## Finding a crystal with a chosen band gap among crystals of space group Cm

The question: which of 10 crystals of space group Cm has a band gap of 1.44 eV, within 0.08 eV? The band gap is calculated with WC in SIESTA, one candidate at a time. The formation energy of every candidate is known from earlier calculations. Here they are.

```json
[
  {"candidate": "In6SbAs5", "formation energy (eV/atom)": -0.158},
  {"candidate": "Hg5SeS4", "formation energy (eV/atom)": -0.297},
  {"candidate": "Al2SiGeO7", "formation energy (eV/atom)": -2.696},
  {"candidate": "Al4In2As3P3", "formation energy (eV/atom)": -0.415},
  {"candidate": "MgZnGeO4", "formation energy (eV/atom)": -1.813},
  {"candidate": "Ga5InN6", "formation energy (eV/atom)": -0.633},
  {"candidate": "Ga6Sb5As", "formation energy (eV/atom)": -0.138},
  {"candidate": "Ga4P3F3", "formation energy (eV/atom)": -1.261},
  {"candidate": "Ga5InSb3As2P", "formation energy (eV/atom)": -0.184},
  {"candidate": "Zn3CdS4", "formation energy (eV/atom)": -0.763}
]
```

We know something from earlier results. In crystals of space group Cm, the band gap is mostly smaller when the formation energy is higher. The search uses this. The first candidate is Ga6Sb5As. Its band gap comes out as 0.00 eV. Below the target, so we move to a lower formation energy. Ga4P3F3 (-1.261 eV/atom) yields 1.88 eV. The linear estimate from the last two results is a formation energy of about -0.998 eV/atom. Among the remaining candidates, Zn3CdS4 is nearest, with -0.763 eV/atom. The result is 1.87 eV. The last result is too high. So the next candidate has a higher formation energy: Al4In2As3P3, at -0.415 eV/atom. It gives 1.46 eV. This crystal is the one sought. The search took four runs.